This entry tracks the search for the share of Mg replaced by Zn that brings the lattice parameter a of NaMgAs (P4/nmm) to 4.12 Å, within 0.01 Å, using PET-OMAD-S calculations in UPET 0.3.1. The available runs cover 0, 25, 50, 75 and 100 %, and nothing in between or beyond.

A first calculation at 0 % comes out at 4.38 Å. An extreme setting was tried first. The value there is too high. Only one direction is left open. Setting 25 % is run next. It yields 4.31 Å. A linear estimate from the last two runs points to about 93 %. We use 100 %, the closest setting available, and get 4.12 Å. That result is within the tolerance, which ends the search.